Finding the share of S replaced by Te at which GeS (rock salt) has the wanted mean nearest-neighbour distance

At which share of S replaced by Te does GeS (rock salt) reach a mean nearest-neighbour distance of 2.777 Å, within 0.010 Å? We settle this with MS2 calculations done in VASP. The setup allows runs at 0, 25, 50 and 75 % only, and nothing in between.

The first run, at 75 %, gives 2.895 Å. The first run already used the setting at the end of the range, and its value came out too high. Only settings on one side remain, so the next run used 50 %, which gave 2.840 Å. A linear estimate from the two most recent runs gives about 21 %. The nearest available setting is 25 %, which yields 2.775 Å. The value is within the tolerance, and we stopped the search at this point, after three runs in total.